### Finding the pressure that gives In3SbP2 (I-4m2) the wanted maximum zone-centre phonon frequency without LO shift

At which pressure does the maximum zone-centre phonon frequency without LO shift of In3SbP2 (I-4m2) come to 327.87 cm⁻¹, within 1.00 cm⁻¹? Calculations with PBEsol in VASP answer this. Only the settings 0, 1.5, 3 and 4.5 GPa can be used for the calculations.

At 1.5 GPa, the first calculation gives 306.82 cm⁻¹. The result is too low. To see which way to move, a second run is made at 0 GPa, giving 299.37 cm⁻¹. From the last two runs, a linear estimate places the target near 5.7 GPa. The run at 4.5 GPa, the nearest available setting, gives 327.99 cm⁻¹. With this result inside the tolerance, the search for 327.87 cm⁻¹ is complete after three runs.